At which shear strain between [010] and [001] does the band gap of Si7SnC8 (Pm) come to 1.382 eV, within 0.020 eV? We find out with PBE in VASP. We can run the calculation only at 0, +2.25, +4.5 and +6.75 %.

We begin with 0 %. This gives 1.502 eV.

The first run used a setting at one end of the range and gave a value that is too high. Only settings on one side remain. The next run therefore uses +2.25 %, which gives 1.482 eV.

The last step goes the right way but not far enough. We move on to +4.5 %. It gives 1.425 eV.

The linear estimate from the last two runs is about +6.2 %. The nearest setting we can use is +6.75 %. The result is 1.336 eV.

No setting meets the target of 1.382 eV. The settings +4.5 % and +6.75 % are neighbours, and the target lies between their results. Neither result falls within the tolerance. The closest is +4.5 %, with 1.425 eV. A straight line between the two results reaches 1.382 eV at about +5.6 %.